Here we look for a strain along [001] under uniaxial stress that brings the minimum direct gap of Ga5InN6 (Cm) to 2.23 eV. The tolerance is 0.01 eV. The runs use HSE06@PBE in GPAW. The structures used here come from an earlier relaxation with r2SCAN. Keep the available settings in mind. They are 0, +1, +2 and +3 %, and nothing in between.

The first run, at 0 %, gives 2.39 eV. The first run sat at one end of the settings, and the value was too high. There is nowhere to go but the other way. So the next run uses +2 %, which gives 2.22 eV. That is within the tolerance, so the search stops here. Between the runs, interpolation gives about +1.88 % for exactly 2.23 eV.